The question is which of 11 crystals that contain barium has a shear modulus of 92.39 GPa, within 3.00 GPa. We calculate the shear modulus one candidate at a time, with MACE-MPA-0 in MACE.

The table below gives the formation energy of the candidates, as found in earlier calculations.

```
candidate            formation energy (eV/atom)
BaSrBi5Sb (P4/mmm)                      −0.4653
Ba2AlRuO6 (Fm-3m)                       −2.3613
Ba2TaAlO6 (Fm-3m)                       −3.1353
BaZrAl8 (C2/m)                          −0.1314
BaHfAl2O6 (P2_1/m)                      −3.0274
Ba2SbPO6 (Fm-3m)                        −2.1785
Ba2Hf3PbO9 (P4/mmm)                     −3.2523
Ba2HfPbO6 (Fm-3m)                       −2.6881
Ba2HfTiO6 (P4/mmm)                      −3.3645
BaSr3Hg2Bi4 (Cm)                        −0.6686
Ba2ZrPbO6 (Fm-3m)                       −2.6196
```

We are guided by earlier results for crystals that contain barium, in which those with a higher formation energy mostly show a lower shear modulus.

First we calculate BaZrAl8 and obtain 27.03 GPa.

The result falls short of the target. Next comes Ba2AlRuO6, with a lower formation energy of −2.3613 eV/atom, and it gives 76.17 GPa.

If we draw a straight line through the last two results, the target falls at a formation energy of roughly −3.0973 eV/atom. The closest candidate left is Ba2TaAlO6, at −3.1353 eV/atom, which yields 93.41 GPa.

That matches the target of 92.39 GPa, so this crystal is the one sought.